Picking a crystal by maximum zone-centre phonon frequency without LO shift among crystals of space group Cm

In this exercise, the maximum zone-centre phonon frequency without LO shift of 14 crystals of space group Cm is calculated one at a time with PET-MAD-S 1.6+D3(BJ) in UPET until one comes within 20 cm⁻¹ of 702 cm⁻¹.

For each candidate, the bulk modulus was obtained in earlier calculations. The values are collected here.

```
candidate    bulk modulus (GPa)
ScAlInN3                    158
In3SbAsP                     56
AlIn7S8                      34
Ga5InTe6                     24
ZrHf3Se7S                    32
BiSb3Te2Se4                  35
Sb6Te4Se4S                   30
Ga2In3Sb5                    46
Al4GaAs5                     70
Ga4SbAs2P                    65
BeCu2SiSeS3                  89
Mo4TeSe4S3                   43
GeSn2Se4S2                   38
SnPI                         26
```

Earlier results for crystals of space group Cm show that those with a higher bulk modulus mostly have a higher maximum zone-centre phonon frequency without LO shift, and this guides the choice. The first candidate is Ga4SbAs2P, with a maximum zone-centre phonon frequency without LO shift of 347 cm⁻¹. With the value below the target, ScAlInN3 is chosen for its higher bulk modulus of 158 GPa. It yields 736 cm⁻¹. The result is too high, so the search moves to a lower bulk modulus. For BeCu2SiSeS3, with 89 GPa, the value is 572 cm⁻¹. After three runs, the search stops without a match. The results so far and the rule behind the search say that the wanted crystal should have a bulk modulus between 89 GPa and 158 GPa. None of the untried candidates falls in that range. The closest result was that of ScAlInN3, with 736 cm⁻¹.